## Setting the change in volume per atom of Ni2CuSn (Amm2) by varying the pressure

The question is which pressure gives Ni2CuSn (Amm2) a change in volume per atom of −1.906 %, with a tolerance of 0.100 %. PBE calculations in the unnamed code settle it. The choice is limited to 1.5, 3, 4.5 and 6 GPa, since calculations are possible at these settings and at no others.

At 4.5 GPa, the first calculation gives −2.826 %.

That is too low, and one run does not show which way to go, so a second run follows at 3 GPa. It gives −1.937 %.

Since the result is within the tolerance, the search ends.